## Films with (100) faces that contain fluorine: search for a given surface energy

The question was which of 11 films with (100) faces that contain fluorine has a surface energy of 0.12 J/m², within 0.01 J/m². We calculated the surface energy for one candidate at a time with PBEsol in Quantum ESPRESSO.

The table below lists the mean nearest-neighbour distance of each candidate, taken from earlier calculations.

```
candidate     crystal structure    film  mean nearest-neighbour distance (Å)
SrBrF(100)               P4/nmm   6.3 Å                                 2.65
Cd2HgF6(100)               Immm   7.7 Å                                 2.30
Al4N3F3(100)                 C2  12.2 Å                                 1.86
CoF2(100)                rutile   6.9 Å                                 1.96
SrZnNF(100)              P4/nmm   7.3 Å                                 2.15
LaTeF(100)               P4/nmm   4.3 Å                                 2.70
ZnCdF4(100)                Cmmm  13.9 Å                                 2.05
AlFeF5(100)                Immm   9.0 Å                                 1.81
BaIF(100)                P4/nmm   9.2 Å                                 2.87
NaMgF3(100)                Pnma   8.2 Å                                 2.01
Cs2IF(100)               P4/mbm   8.7 Å                                 3.03
```

Earlier results had shown that, for films with (100) faces that contain fluorine, the mean nearest-neighbour distance and surface energy mostly move in opposite directions, a larger mean nearest-neighbour distance going with a lower surface energy. This informed the choice. A first calculation for Cd2HgF6(100) gave 0.51 J/m². Since the result was too high, we chose LaTeF(100), with a larger mean nearest-neighbour distance (2.70 Å). Its result was 0.44 J/m². Too high. The next candidate, Cs2IF(100), had a larger mean nearest-neighbour distance of 3.03 Å and came out at 0.12 J/m². So this was the crystal in question, found after three runs.